# Dependence of the density of Zr2Hf5N7 (C2/m) on the pressure

This section determines the pressure that brings the density of Zr2Hf5N7 (C2/m) to 12.25 g/cm³, to within 0.02 g/cm³, using PET-OMAD-S as implemented in UPET. Calculations are available only at the settings 0, 3, 6 and 9 GPa.

The search begins at 0 GPa, where the result is 12.11 g/cm³. At this stage the value was too low. It is known that pressure raises the density. The search therefore turned to 3 GPa, and the result was 12.25 g/cm³. This is close enough to the target of 12.25 g/cm³, and the search stops.